I ask which of 8 crystals of space group P4/mmm that contain hydrogen has a bulk modulus of 34.43 GPa, within 3.00 GPa, and calculate the bulk modulus for one candidate at a time with PBE in VASP 6.6.1. The following table collects the volumes per atom of the candidates, taken from earlier calculations.

```
candidate  volume per atom (Å³)
GaH2F                      11.8
ScH2F                      15.4
YHF2                       20.3
Sr2PH                      25.2
LiNiH2                      6.4
Sr2AsH                     26.7
InH2F                      15.7
TiNbH4                      7.6
```

Among crystals of space group P4/mmm that contain hydrogen, a larger volume per atom has mostly gone with a lower bulk modulus in earlier results. I let this guide which candidate to try. I start with LiNiH2 and obtain 107.53 GPa. The value exceeds the target. Next comes YHF2, with a larger volume per atom of 20.3 Å³, and it gives 56.82 GPa. The linear estimate through the last two points is a volume per atom of 26.4 Å³. The nearest candidate still open is Sr2AsH, with 26.7 Å³. The result is 35.74 GPa. So this is the crystal the search was meant to find.